### Finding a target mean nearest-neighbour distance among crystals that contain beryllium

The question is which of 12 crystals that contain beryllium has a mean nearest-neighbour distance of 1.803 Å, within 0.040 Å. We calculate the mean nearest-neighbour distance one candidate at a time with SevenNet-l3i5 in SevenNet 0.13.0.

Each candidate's mean atomic mass is known beforehand and is listed here.

| candidate | structure | mean atomic mass (u) |
|---|---|---|
| BeO | wurtzite | 12.5 |
| Be2Si | antifluorite | 15.4 |
| BePbS2 | R-3m | 70.1 |
| BeAu | P2_13 | 103.0 |
| KBe2BH2O3 | R32 | 13.1 |
| Zn3BeTe4 | P-43m | 89.4 |
| ZnBeTe2 | P-4m2 | 82.4 |
| BeGeAs2 | R3m | 57.9 |
| MgBeGe2As4 | I-4 | 59.8 |
| MgBeSi2As4 | I-4 | 48.6 |
| Mg3BeO4 | P3m1 | 18.2 |
| KBe2BCl2O3 | R32 | 20.8 |

Earlier work on crystals that contain beryllium gives a useful rule of thumb: higher mean atomic mass, mostly larger mean nearest-neighbour distance. That is what steers the next pick. The first candidate is BeO, and its mean nearest-neighbour distance comes out at 1.653 Å. That is too low, so we move to a crystal with a higher mean atomic mass: KBe2BCl2O3, at 20.8 u. It gives 1.794 Å. This is the crystal we were looking for, so the search stops after two runs.